Among 9 crystals that contain oxygen, one is sought with an effective hole mass of 1.9 mₑ, within 0.1 mₑ. Since each effective hole mass must be calculated with mBJ in VASP, the candidates are taken one by one. Structural relaxation was carried out beforehand, with r2SCAN. For each candidate, the band gap has already been calculated. These values are collected in the following table.

\begin{tabular}{lr}
\hline
candidate & band gap (eV) \\
\hline
Ta2Pb3O8 (C2) & 4.073 \\
LuHfNO2 (Pmma) & 2.558 \\
WSnO5 (C2) & 3.374 \\
NbNO (C2/m) & 2.233 \\
TaNbAl2O8 (Cmmm) & 2.658 \\
NaBiSO (I4\_1md) & 1.085 \\
AlSbO3 (cubic perovskite) & 1.804 \\
In6WO12 (R-3) & 4.037 \\
InAg7O4 (R-3m) & 0.868 \\
\hline
\end{tabular}

Earlier results for crystals that contain oxygen show that those with a larger band gap mostly have a larger effective hole mass. This guides the choice of the next candidate. The first candidate is NbNO, and its effective hole mass comes out as 1.4 mₑ. This is too low, so a crystal with a larger band gap is chosen next: TaNbAl2O8, with a band gap of 2.658 eV. It gives 1.9 mₑ. This agrees with the target of 1.9 mₑ within the tolerance, which identifies the crystal sought after two runs.